Problem: which of 10 crystals that contain oxygen has a density of 2.12 g/cm³, within 0.20 g/cm³? The density is calculated with PET-MAD-S 1.6 in UPET 0.3.1, one candidate at a time.

Known in advance for every candidate: the mean atomic mass.

\begin{tabular}{lrr}
\hline
candidate & structure & mean atomic mass (u) \\
\hline
ZrAg2WO6 & R-3 & 58.68 \\
SiO2 & P6\_522 & 20.03 \\
HfTi3O8 & C222 & 37.51 \\
TaBiO4 & Cmcm & 75.65 \\
InCuH2O2 & P-4m2 & 35.40 \\
HfTiO4 & P2/c & 48.39 \\
Ba2LaTaO6 & C2/m & 69.05 \\
GaInO3 & R3 & 46.51 \\
Sr2ZrTiO6 & P4mm & 41.03 \\
Li2O & antifluorite & 9.96 \\
\hline
\end{tabular}

In earlier results for crystals that contain oxygen, the mean atomic mass and the density mostly rise together: a higher mean atomic mass, a higher density. This trend guides the search among the candidates. The first candidate is HfTiO4. Its density comes out at 6.33 g/cm³. The value is above the target. The next candidate, Li2O, has a lower mean atomic mass of 9.96 u and yields 2.08 g/cm³. The tolerance is met, and the search ends with this crystal.